This section looks for one among 16 crystals that contain oxygen with an effective hole mass of 2.4 mₑ, within 0.1 mₑ. Candidates are calculated one at a time with MS2 in GPAW. The geometry of each crystal was relaxed beforehand, using PBE.

The table below lists the band gap of each candidate. These values come from earlier calculations.

| candidate | band gap (eV) |
|---|---|
| Sr3CaPtO6 (R-3c) | 2.71 |
| ZrHfGe2O8 (I-4m2) | 4.46 |
| ZrTi2SnO8 (Imm2) | 2.22 |
| ZrHfSiGeO8 (I-4m2) | 4.99 |
| NaLiTaNbO6 (R3) | 3.48 |
| InCu7O4 (C2/m) | 0.48 |
| MgCdSn2O6 (R3) | 1.83 |
| TiGeO3 (Amm2) | 2.30 |
| TiSiO4 (Cmmm) | 1.48 |
| In2Ge2O7 (Fd-3m) | 1.28 |
| HfTi2SnO8 (Imm2) | 2.22 |
| Ba2TiPbO6 (Amm2) | 0.76 |
| Si3SnO8 (Immm) | 3.77 |
| Li2TaNbO6 (C2) | 4.09 |
| Ga2Ge2O7 (Fd-3m) | 0.84 |
| LiAlSiGeO6 (C2) | 4.44 |

For crystals that contain oxygen, a larger band gap mostly goes with a larger effective hole mass. The search uses this as a guide.

1. The search starts with In2Ge2O7. It gives 1.8 mₑ.
2. This is too low. So the next candidate should have a larger band gap. It is TiGeO3, with a band gap of 2.30 eV. It gives 0.8 mₑ.
3. This is further from the target than before, although the rule of thumb said otherwise. The case of TiGeO3 shows that the band gap is not all that counts. The search goes on. Since the result is below the target, I picked a crystal with a larger band gap, ZrHfGe2O8 with 4.46 eV, and got 2.4 mₑ.

This crystal is the one sought. The search took three runs.